In this example we search 12 films that contain molybdenum for one with a surface energy of 1.9 J/m², within 0.1 J/m². Each candidate's surface energy is calculated in turn with PBEsol in Quantum ESPRESSO.

Earlier calculations give the mean nearest-neighbour distance for every candidate, as shown here.

| candidate | crystal structure | film | mean nearest-neighbour distance (Å) |
|---|---|---|---|
| VWMoSi6(100) | Fmm2 | 4.5 Å | 2.481 |
| HfMoSi(010) | Pnma | 5.2 Å | 2.565 |
| TaMo(100) | Cmmm | 11.2 Å | 2.677 |
| Ta2W2Mo3(110) | C2/m | 13.1 Å | 2.661 |
| Ti3MoN2(010) | Imm2 | 6.2 Å | 1.997 |
| ZrMoP2(11-20) | P-6m2 | 9.9 Å | 2.449 |
| ZrMoN2(11-20) | P-6m2 | 7.5 Å | 2.095 |
| WMo6(11-20) | R-3 | 5.9 Å | 2.584 |
| NiMoP2(11-20) | P6_3/mmc | 5.0 Å | 2.249 |
| NbW2Mo(010) | Cmm2 | 4.5 Å | 2.570 |
| MoB2(10-11) | P6/mmm | 10.2 Å | 1.902 |
| ReMo2(100) | Fmmm | 7.8 Å | 2.563 |

For films that contain molybdenum, earlier results suggest that the surface energy is mostly higher where the mean nearest-neighbour distance is larger. This is our guide in choosing the next candidate.

Our first calculation is for Ta2W2Mo3(110), and it gives 3.6 J/m². We are above the target, so we go to ZrMoN2(11-20), whose mean nearest-neighbour distance is smaller at 2.095 Å. This gives 1.9 J/m². That falls within the tolerance, so the search among the crystals is complete.